The task: find the biaxial strain in the (001) plane at which AlInP2 (P-4m2) has a volume per atom of 22.17 Å³, within 0.01 Å³. We use CHGNet 0.3.0+D3(BJ) in the chgnet package for each run. The calculations can be done at -1, -0.5, 0 and +0.5 %. No other settings are available.

The first try is at 0 %, and it gives 22.20 Å³. With the value too high, we look to what we know: stretching a crystal usually gives it more volume. This points to -1 %, which gives 22.12 Å³. The linear estimate from the last two runs is about -0.37 %. The nearest setting is -0.5 %. There we get 22.17 Å³. This is close enough to the target of 22.17 Å³, and we stop after three runs.